This section determines, by calculation with optB88-vdW in SIESTA 5.4.2, the biaxial strain in the (0001) plane that gives WMoTe4 (P-6m2) a density of 7.91 g/cm³ to within 0.02 g/cm³. At settings other than 0, +1, +2 and +3 %, no runs could be done.

Starting at +1 %, one obtains 8.02 g/cm³.
The current result is too high, and stretching a crystal usually lowers its density. This fixes the side on which the next setting is chosen. At +2 % the calculation gives 7.90 g/cm³.
Since this value satisfies the tolerance, the search terminates after two runs.